We seek the volume per atom at which Ta (diamond) has a pressure of −2.4 GPa, within 1.0 GPa. The answer comes from LDA calculations in the unnamed plane-wave code. We can compute results at 21.554, 22.984, 24.028, 25.073, 27.162, 28.207 and 28.465 Å³, and at no other setting.

A first run at 21.554 Å³ gives 21.0 GPa. A value that is too high calls for a change of setting. Since a smaller volume means a higher pressure, the change went toward 24.028 Å³. This gave 7.6 GPa.

The last two runs suggest, on a straight line, about 25.87 Å³. So the next run is at 25.073 Å³, the nearest setting. It gives 3.5 GPa. Drawing a straight line through the last two results gives about 26.58 Å³. The run at 27.162 Å³, the nearest setting, yields −2.9 GPa. The result lies within the tolerance. No further runs are needed.